Matching a desired band gap within a set of crystals that contain indium

We wish to identify which of 15 crystals that contain indium comes within 0.080 eV of a band gap of 2.295 eV. Each candidate is calculated separately in PySCF with WC. These calculations start from crystal structures that had been relaxed with PBEsol.

The following table lists the known mean atomic mass of each crystal.

```
candidate      structure  mean atomic mass (u)
NbInO4              Cmmm                 45.29
GaInN2             P-4m2                 53.14
Al2Ga2InAs3P2         Pm                 59.49
Ti3InN             Pm-3m                 54.49
AlGaIn2O6             R3                 42.23
LaIn5Rh           P4/mmm                116.56
InS                 Pnnm                 73.44
ScInN2              P3m1                 46.95
Cs2InAgBrCl5        I4mm                 74.57
Al2In3As3P2           Cm                 68.51
Gd3InN             Pm-3m                120.12
InSe              I4/mcm                 96.90
AlInO3               R3c                 37.96
In2AsP             P-4m2                 83.88
AlInP2             P-4m2                 50.94
```

To choose among the candidates, we can draw on earlier results for crystals that contain indium. In these, crystals with a higher mean atomic mass mostly have a smaller band gap.

We begin with GaInN2. Its band gap comes out as 0.251 eV. Since the value is too low, the next candidate should have a lower mean atomic mass. We take AlInO3 (37.96 u) and find 2.348 eV. With this result we have found the crystal we were looking for, and no further candidates need to be examined.